The aim was a lattice parameter b of 5.970 Å for AlB3N4 (Pmm2), within 0.030 Å, by varying the pressure. Calculations used PBE+D3(BJ) in VASP 6.6.1. Only 0, 1.5, 3 and 4.5 GPa are available as settings for the runs.

The first run, at 0 GPa, gives 6.383 Å.
The current result is too high. Because pressure usually shortens the lattice parameters, the search moved to 1.5 GPa, which gave 6.150 Å.
A straight line through the last two runs reaches the target at about 2.7 GPa. The nearest available setting is 3 GPa, which gives 5.985 Å.
The target was 5.970 Å, and this result is within the tolerance. The search ended after three runs.